Goal: among 13 crystals that contain indium, find one whose formation energy is -0.3072 eV/atom within 0.0400 eV/atom. Calculations use PET-MAD-S 1.6 in UPET, one crystal at a time. Here is the mean nearest-neighbour distance of each candidate, taken from earlier calculations.

| candidate | mean nearest-neighbour distance (Å) |
|---|---|
| AlGaInP3 (Cm) | 2.3903 |
| YAlIn2N4 (I-42m) | 2.0214 |
| AlIn2Sb2N (C2/m) | 2.3202 |
| Al3InN4 (Pm-3m) | 2.1190 |
| Al3Ga2InN6 (P31m) | 1.9223 |
| In4P3N (P-43m) | 2.3535 |
| In4SbAsP2 (P-42m) | 2.6192 |
| InPb2N (Cmcm) | 2.6201 |
| Al2InB3N6 (Cm) | 1.6582 |
| In2TeS (Cm) | 2.6402 |
| GaInBi2 (R-3m) | 3.0124 |
| AlIn5P2N4 (Cm) | 2.1490 |
| InAgSe2 (R-3m) | 2.8042 |

In crystals that contain indium, a higher formation energy mostly goes with a larger mean nearest-neighbour distance, according to earlier results. This guides the search. We calculate Al2InB3N6 first and get -0.7827 eV/atom. Since the result is too low, the next candidate has a larger mean nearest-neighbour distance: Al3InN4, at 2.1190 Å, giving -0.8652 eV/atom. This breaks the rule of thumb: Al3InN4 lands further from the target. The mean nearest-neighbour distance is only a rough guide. The search goes on. Since the result is too low, the next candidate has a larger mean nearest-neighbour distance: In4SbAsP2, at 2.6192 Å, giving -0.3039 eV/atom. This crystal is the one we were looking for.